For RbC8 (Fddd), the strain along [010] under uniaxial stress is varied until the volume per atom comes to 13.12 Å³ within 0.01 Å³, with each run calculated by PET-OMAD-S in UPET. We can run the calculations at -2.25, -1.5, -0.75 and 0 %, and at no other settings.

Starting at 0 %, the calculation gives 13.20 Å³. The value so far is too high. Because stretching a crystal usually gives it more volume, the next run uses -0.75 %, which gives 13.12 Å³. The search is complete after two runs, since the value meets the tolerance.